Calculations with PBEsol in VASP are used to find the biaxial strain in the (001) plane at which Mg2Sn (antifluorite) has a density of 3.580 g/cm³. A deviation of up to 0.007 g/cm³ is accepted. The search is limited to the settings -1, 0, +1 and +2 %, since runs are possible there and nowhere else.

The first run, at 0 %, gives 3.627 g/cm³.

The current result is too high, and stretching a crystal usually lowers its density. The search therefore continues with +1 %, which gives 3.583 g/cm³.

This is within the tolerance. The search is complete.